## Tuning the band gap of ZrSeS (P3m1) by number of layers

At which number of layers does ZrSeS (P3m1) have a band gap of 0.263 eV? Tolerance 0.010 eV. Runs use LDA in Quantum ESPRESSO. Geometry came from an earlier relaxation with PBE+D3(BJ), not with the method used here. We can compute at 1, 2, 3 and 5 layers and at no other settings.

Run 1, at 3 layers, gives 0.363 eV. Too high. Probe at 2 layers to find the direction. It gives 0.424 eV.

Wrong way. Tried the other side, at 5 layers: 0.266 eV. That is within the tolerance. We stop here.